Screening crystals of three elements for a target mean nearest-neighbour distance

The aim here is to find which of 13 crystals of three elements has a mean nearest-neighbour distance of 2.620 Å within 0.040 Å, calculating the mean nearest-neighbour distance with optB88-vdW in SIESTA for one candidate at a time.

Known values of the mean atomic mass for all candidates are collected in the following table.

| candidate | structure | mean atomic mass (u) |
|---|---|---|
| TiSi2O6 | C222 | 22.2 |
| WMoSi4 | Cmme | 65.4 |
| PbICl | Pnma | 123.2 |
| TaIr2Mo | P4/mmm | 165.3 |
| ZnSiN2 | Pna2_1 | 30.4 |
| Al4Ni3Pt | P4/mmm | 59.9 |
| NaNbSe2 | P6_3/mmc | 68.5 |
| LiBiCl4 | C2/m | 59.6 |
| Al4Ni3Rh | P4/mmm | 48.4 |
| KNa3F4 | Pm-3m | 23.0 |
| KH2N | P4_2/ncm | 13.8 |
| ZrTiN2 | P4/mmm | 41.8 |
| SrZnO2 | P4/mmm | 46.2 |

Since earlier results for crystals of three elements mostly pair a higher mean atomic mass with a larger mean nearest-neighbour distance, candidates were chosen with this in mind. The search begins with ZnSiN2, which gives a mean nearest-neighbour distance of 1.831 Å. As the result falls short of the target, PbICl, with a higher mean atomic mass of 123.2 u, is calculated next and gives 3.127 Å. Being too high, the result leads to NaNbSe2, a candidate with a lower mean atomic mass of 68.5 u. Its calculation gives 2.729 Å. A linear estimate from the two latest results places the target near a mean atomic mass of 53.5 u, so Al4Ni3Rh, whose mean atomic mass of 48.4 u is the closest among those remaining, is next. It gives 2.533 Å. A linear estimate based on the last two results suggests a mean atomic mass of about 57.3 u. The nearest remaining candidate is LiBiCl4, at 59.6 u, with a result of 2.636 Å. This crystal meets the target within the tolerance and ends the search.